### Formation energy among crystals of space group P3m1 that contain sulfur

Among 11 crystals of space group P3m1 that contain sulfur, one with a formation energy of -0.758 eV/atom, within 0.030 eV/atom, was sought. Candidates were calculated one after another with PBE, using VASP 6.6.1.

The following table gives the known mean atomic mass of each candidate.

\begin{tabular}{lr}
\hline
candidate & mean atomic mass (u) \\
\hline
MnZnS2 & 46 \\
Cd4TeSe2S & 96 \\
Li4SO3 & 13 \\
MgZn2CdS4 & 49 \\
Hg4TeSe2S & 140 \\
MgZn5Se3S3 & 57 \\
MgZn5TeS5 & 53 \\
CdHg3S4 & 105 \\
Mg2Hg2SeS3 & 78 \\
Bi8Se3S & 162 \\
ZnHg2PbTe2S2 & 124 \\
\hline
\end{tabular}

In earlier results for crystals of space group P3m1 that contain sulfur, those with a higher mean atomic mass tended to have a higher formation energy. Candidates were chosen with this in mind. The first candidate was Hg4TeSe2S, whose formation energy came out as -0.149 eV/atom. Since the value exceeded the target, the next candidate was MgZn5Se3S3, with a lower mean atomic mass of 57 u. Its result was -0.843 eV/atom. Drawing a straight line through the previous two results pointed to a mean atomic mass of about 67 u. Among those left, Mg2Hg2SeS3 (78 u) was closest. Its result was -0.741 eV/atom. The search ended here, since this was the crystal that had been sought.